At which share of Cd replaced by Zn does the band gap of Cd5SeS4 (Imm2) reach 2.85 eV, within 0.05 eV? We answer this with mBJ calculations in VASP. We take the structures from an earlier relaxation with r2SCAN. We can run the calculations only at 0, 20, 60, 80 and 100 %.

At 0 %, the first calculation yields 2.32 eV.

Our first run sits at an extreme setting, and its value comes out too low. Only settings on one side remain, so we try 60 % next, which gives 2.83 eV.

That is within the tolerance, so no further runs are needed.